# Which biaxial strain in the (001) plane brings YPd3Ge (P4mm) to the wanted density

You wanted to know at which biaxial strain in the (001) plane YPd3Ge (P4mm) has a density of 8.439 g/cm³, to within 0.010 g/cm³. I ran PET-MAD-S 1.6 in UPET at several settings to find out. Keep in mind that the calculations can only be done at 0, +1, +2 and +3 %.

The run at 0 % came first, with 8.643 g/cm³. With the current value too high, and given that stretching a crystal usually lowers its density, the sensible next step was +2 %. It produced 8.497 g/cm³. A linear estimate from the last two runs gives about +2.8 %. Running at +3 %, the nearest setting available, gave 8.433 g/cm³. Since that falls inside the tolerance, no further runs were needed. In total it took three runs.